Calculations with AM05 in SIESTA, done for one candidate at a time, are used to find which of 10 crystals that contain hafnium has a density of states near the Fermi level of 0.35 states/eV per atom, within 0.02 states/eV per atom. Geometries come from an earlier relaxation with PBE. Known values of mean atomic mass for all candidates:

```
candidate,structure,mean atomic mass (u)
Hf3Si2,P6_3/mmc,118.3
ZrHfNbN3,P3m1,67.4
HfN,rock salt,96.2
Zr2Hf2N3,R3m,83.1
BaHfH6,R-3m,40.2
HfRh3,Cu3Au type,121.8
Hf3Ge2,P6_3/mmc,136.1
SrHfH6,R-3m,34.0
HfN,NiAs type,96.2
HfPbH6,R-3m,49.0
```

Among crystals that contain hafnium, a higher mean atomic mass has mostly gone with a higher density of states near the Fermi level in earlier results, and the search uses this as a guide.

A first calculation, for BaHfH6, yields a density of states near the Fermi level of 0.08 states/eV per atom. Too low. Moving to a higher mean atomic mass, the next choice is ZrHfNbN3 (67.4 u), which yields 0.36 states/eV per atom. The target of 0.35 states/eV per atom is met within the tolerance by this crystal, and no further candidates are needed.